**Biaxial strain in the (0001) plane as a control parameter for the volume per atom of Fe4Si3Ge (R3)**

The biaxial strain in the (0001) plane at which the volume per atom of Fe4Si3Ge (R3) reaches 11.76 Å³, within 0.03 Å³, was determined from PBE calculations performed with SIESTA. No runs are possible at settings other than -2, -1, 0, +1 and +2 %.

The first calculation, performed at 0 %, yielded 11.44 Å³. The value obtained so far was too low. Since stretching a crystal usually gives it more volume, the search moved to +1 %, which gave 11.59 Å³.

Linear estimation from the last two runs gives approximately +2.1 %. The calculation was therefore performed at +2 %, the nearest setting available, and gave 11.75 Å³. The target of 11.76 Å³ is thus met within the tolerance, and the search was concluded after three runs.

All runs described above are listed in the following table in the order in which they were performed.

| strain (%) | volume per atom (Å³) |
|---|---|
| 0 | 11.44 |
| 1 | 11.59 |
| 2 | 11.75 |